# Search over the biaxial strain in the (010) plane for a specified mean nearest-neighbour distance in Zn2CdHg2S5 (Imm2)

The aim here is to find the biaxial strain in the (010) plane at which Zn2CdHg2S5 (Imm2) has a mean nearest-neighbour distance of 2.402 Å, within 0.001 Å, using Stillinger-Weber calculations in LAMMPS. The permitted settings are fixed at -1.5, -0.75, 0, +0.75 and +1.5 %, and no other values can be requested.

We start at -0.75 %, which gives 2.409 Å. At this point the result is too high. It is known that stretching a crystal usually moves its atoms apart, so the search moves to -1.5 %, obtaining 2.402 Å. As this falls within the tolerance, the search is complete after two runs.